# Finding the biaxial strain in its plane that gives ZnHgBr4 (single layer) a chosen film height

At which biaxial strain in its plane does the film height of ZnHgBr4 (single layer) equal 2.967 Å, within 0.010 Å? Calculations with PBEsol in GPAW settle it. The search is limited to 0, +1.2, +2.4 and +3.6 %. Runs cannot be made at any other setting.

At 0 %, the first calculation gives 3.103 Å.

Run one sat at the edge of the available settings. It came out too high. The remaining candidates all lie on one side. Next is +2.4 %. Its value is 2.991 Å.

The value moved toward the target but stopped short. So the next run goes further, to +3.6 %. The result is 2.936 Å.

No setting meets the target. Its value, 2.967 Å, falls between the results for +2.4 % and +3.6 %. These two settings are neighbours. Both miss by more than the tolerance. +2.4 % comes closest, with 2.991 Å. Linear interpolation puts the target at about +2.9 %.